For ZrGeO4 (I4_1/a), the biaxial strain in the (001) plane giving a density of 5.817 g/cm³, within 0.010 g/cm³, is located through r2SCAN calculations in the unnamed code. Calculations can be set up at 0, +1.5, +3 and +4.5 % and at no other settings.

The search begins at +1.5 %, with a result of 5.915 g/cm³. Stretching a crystal usually lowers its density. As the value is too high, +4.5 % is the next setting to try. It gives 5.718 g/cm³. A linear estimate from the last two runs puts the target at about +3.0 %. The run at +3 %, the closest setting, gives 5.815 g/cm³. That meets the target within the tolerance. The search stops here after three runs.